### Screening crystals that contain selenium for a target minimum direct gap

The target is a minimum direct gap of 0.714 eV ± 0.060 eV. Among 10 crystals that contain selenium, candidates are calculated one by one using PW91 (GPAW). Input structures were relaxed with PBEsol in a separate step. Prior values of mean atomic mass for every candidate are given in the table below.

| candidate | structure | mean atomic mass (u) |
|---|---|---|
| Li2Se | antifluorite | 31 |
| Zn2HgSe2S | I-4m2 | 87 |
| Zn3PbTe2Se2 | Cm | 102 |
| Zn2TeSe | P3m1 | 84 |
| Cd3TeSe2 | P3m1 | 104 |
| MgZnSe2 | P3m1 | 62 |
| BeCd3Se2S2 | P3m1 | 71 |
| Ga2Tl2Te3Se | Fmm2 | 126 |
| Zn3TeSe2 | P3m1 | 80 |
| Ge2Se3S | C2 | 69 |

Candidates are ordered using a trend found earlier for crystals that contain selenium, in which a higher mean atomic mass mostly goes with a smaller minimum direct gap. The search starts with Cd3TeSe2: 0.171 eV. The last value lies below the target. Moving to a lower mean atomic mass, Zn2HgSe2S (87 u) is calculated, and 0.487 eV is obtained. A straight line through the last two results places the target at a mean atomic mass of about 75 u. The closest remaining candidate is BeCd3Se2S2 (71 u), which gives 0.922 eV. The last two points, taken as linear, give a mean atomic mass of about 79 u for the target. The nearest remaining candidate, Zn3TeSe2 with 80 u, gives 0.581 eV. The search ends without a match. Based on the results so far and the rule guiding the search, the sought crystal should have a mean atomic mass between 71 u and 80 u, but none of the untried candidates falls in this range. The closest result is that of Zn3TeSe2, with 0.581 eV.